For HfTi2Pb3O9 (P-3m1) we are looking for the biaxial strain in the (10-10) plane that gives a mean nearest-neighbour distance of 2.121 Å, with a tolerance of 0.001 Å. The calculations use PBE in CP2K. The list of possible settings is short: -3, -2, -1 and 0 %. Nothing outside that list can be run.

The first run is at 0 %, and it gives 2.127 Å. The value so far is too high. We know that stretching a crystal usually moves its atoms apart, so the next setting should be on the side this points to. That is −2 %, and it gives 2.121 Å. That is within the tolerance of the target, so the search ends here.